**A worked example: strain along [0001] under uniaxial stress and the density of Al3GaIn2N6 (P31m)**

The task is to find the strain along [0001] under uniaxial stress at which Al3GaIn2N6 (P31m) has a density of 5.059 g/cm³. A result within 0.007 g/cm³ counts. We use PBE in VASP. We can only run the calculation at a fixed set of settings. These are -2.4, -1.2, 0, +1.2 and +2.4 %.

We start at 0 %. The result is 5.132 g/cm³.

Physics tells us that stretching a crystal usually lowers its density. The value is too high, so we step to +1.2 %. The result is 5.097 g/cm³.

A linear estimate from the last two runs puts the target near +2.5 %. We take the closest setting we have, +2.4 %. The result is 5.061 g/cm³.

That is within the tolerance, so the search ends.